This search looks for the share of Co replaced by Pd at which FeCo5 (Cm) has a net spin moment per atom of 1.046 μB, within 0.040 μB. Each run uses PBEsol in VASP. Runs are available only at 0, 20, 60, 80 and 100 %.

The search starts at 60 %. The result is 1.258 μB. The value is above the target. The direction is not yet known. A second run at 0 % gives 1.693 μB. A straight line through the last two results meets the target near 89 %. The run at 80 % gives 1.049 μB. This value lies close enough to the target of 1.046 μB. The search is complete.